**Finding the share of P replaced by N at which BP (rock salt) reaches a set density**

At which share of P replaced by N does the density of BP (rock salt) reach 3.79 g/cm³, within 0.03 g/cm³? I answer this with GFN1-xTB calculations in tblite 0.8.0. Calculations can be run at 0, 25, 50, 75 and 100 %, but not at values in between or beyond these.

The first run, at 75 %, gives 3.44 g/cm³.
That is too low, and one run does not tell me which way to go, so I make a second run at 100 %. It gives 3.77 g/cm³.
The run at 100 % meets the target of 3.79 g/cm³ with 3.77 g/cm³, after two runs in total.